I ask which of 8 crystals of space group I-42m has an effective hole mass of 0.501 mₑ, within 0.050 mₑ, and calculate the effective hole mass for one candidate at a time with GLLB-SC in GPAW. The structures used here had been relaxed beforehand with PBEsol, not with the method of the calculations themselves. The following table collects the minimum direct gaps of the candidates, taken from earlier calculations.

<table>
<tr><th>candidate</th><th>minimum direct gap (eV)</th></tr>
<tr><td>Ga3AlAs4</td><td>1.532</td></tr>
<tr><td>ScAl2BiO6</td><td>4.908</td></tr>
<tr><td>KAg2PS4</td><td>2.969</td></tr>
<tr><td>HfSn3O8</td><td>4.008</td></tr>
<tr><td>AlGa3P4</td><td>2.662</td></tr>
<tr><td>B4AsP3</td><td>1.886</td></tr>
<tr><td>TiCu4S4</td><td>2.900</td></tr>
<tr><td>Hf3SnO8</td><td>6.455</td></tr>
</table>

The choice is guided by a trend seen earlier for crystals of space group I-42m. Where the minimum direct gap is larger, the effective hole mass is mostly larger as well.

TiCu4S4 comes first and gives 1.211 mₑ. Since the result lies above the target, I choose a candidate with a smaller minimum direct gap. It is Ga3AlAs4 (1.532 eV), and the result is 0.159 mₑ. A straight line through the last two results puts the target at a minimum direct gap of about 1.977 eV. Of the candidates left, B4AsP3 comes nearest with 1.886 eV, and it gives 0.263 mₑ. A linear estimate from the last two results places the target near a minimum direct gap of 2.696 eV. The closest remaining candidate is AlGa3P4 (2.662 eV). It gives 0.280 mₑ. The search ends without a match. From the results so far and the rule that guided the search, the wanted crystal should have a minimum direct gap between 2.662 eV and 2.900 eV, but none of the untried candidates falls in that range. The closest result was that of AlGa3P4, at 0.280 mₑ.